# Selection of a crystal with a given density of states near the Fermi level from crystals that contain indium

For 9 crystals that contain indium, the density of states near the Fermi level is computed one by one with PBE+D3 using GPAW, until a value of 0.16 states/eV per atom within 0.02 states/eV per atom is found.

Earlier calculations have given the mean nearest-neighbour distance for every candidate. These values are collected below.

<table>
<tr><th>candidate</th><th>structure</th><th>mean nearest-neighbour distance (Å)</th></tr>
<tr><td>InSe</td><td>rock salt</td><td>2.93</td></tr>
<tr><td>InTe</td><td>rock salt</td><td>3.11</td></tr>
<tr><td>In4PN3</td><td>P3m1</td><td>2.21</td></tr>
<tr><td>InS</td><td>rock salt</td><td>2.81</td></tr>
<tr><td>Li2InPb</td><td>Heusler</td><td>2.97</td></tr>
<tr><td>AlInBiAs</td><td>P3m1</td><td>2.66</td></tr>
<tr><td>NaIn2</td><td>I4/mmm</td><td>3.25</td></tr>
<tr><td>InAgAu3</td><td>P3m1</td><td>2.73</td></tr>
<tr><td>InAuO</td><td>Cmme</td><td>2.16</td></tr>
</table>

Earlier results for crystals that contain indium show that a larger mean nearest-neighbour distance mostly goes with a higher density of states near the Fermi level. This is used to guide the choice of candidates.

For In4PN3, the first candidate, a density of states near the Fermi level of 0.10 states/eV per atom is calculated. As the value lies below the target, AlInBiAs is selected, having a larger mean nearest-neighbour distance of 2.66 Å. It gives 0.15 states/eV per atom. The target, 0.16 states/eV per atom, is met by this crystal, which is therefore the one sought.